### Crystals that contain oxygen screened for band gap

Which of 9 crystals that contain oxygen has a band gap of 6.185 eV within 0.200 eV? Candidates are calculated one after the other with r2SCAN+D3(BJ) in VASP 6.6.1. The crystal structures had been relaxed with PBE+D3(BJ) before these calculations. For all candidates the mean atomic mass is available in advance:

| candidate | mean atomic mass (u) |
|---|---|
| MgSn5O6 (P4mm) | 59.49 |
| AlHO2 (Cmc2_1) | 15.00 |
| BPO4 (I222) | 17.63 |
| Al2CO (R3m) | 20.49 |
| MgSn2O3 (Cmc2_1) | 51.62 |
| CaZnSn2O4 (P4mm) | 50.86 |
| GaAgH4O4 (P2/m) | 24.56 |
| CdSnO2 (P4/nmm) | 65.78 |
| MgSnO2 (Cm) | 43.75 |

Earlier results show that band gaps of crystals that contain oxygen mostly fall as their mean atomic masses rise. The choice of candidates follows this. Starting with MgSn5O6, the result is 0.603 eV. Too low. Moving to a lower mean atomic mass, the next run is AlHO2 (mean atomic mass 15.00 u), with a result of 6.173 eV. This meets the target of 6.185 eV, so the search ends with this crystal after two runs.